**Adjusting pressure to reach a target lattice parameter b for TaWMo2Si8 (Cmm2)**

We sought the pressure at which the lattice parameter b of TaWMo2Si8 (Cmm2) reaches 7.9168 Å, within 0.0020 Å, using SevenNet-l3i5 calculations in SevenNet 0.13.0. Runs are available at 0, 1.5, 3 and 6 GPa and at no other settings.

The initial setting of 1.5 GPa results in 7.9516 Å. Given that pressure usually shortens the lattice parameters, and that the value found so far is too high, the search continues at 6 GPa. The result there is 7.9159 Å. As this falls within the tolerance, the search stops, having taken two runs in total.